# Finding the strain along [001] under uniaxial stress that sets the volume per atom of SnSe2O6 (Pa-3)

We seek the strain along [001] under uniaxial stress that brings the volume per atom of SnSe2O6 (Pa-3) to 15.560 Å³. The tolerance is 0.006 Å³. Calculations use r2SCAN in VASP 6.6.1. Calculations are available only at -1.5, -0.75, 0, +0.75 and +1.5 %.

The first run, at 0 %, gives 15.491 Å³. The current result is too low. It is known that stretching a crystal usually gives it more volume. The search therefore moves to +1.5 %, which gives 15.561 Å³. The run at +1.5 % gives 15.561 Å³ and meets the target. Interpolated, the setting for exactly 15.560 Å³ is about +1.479 %.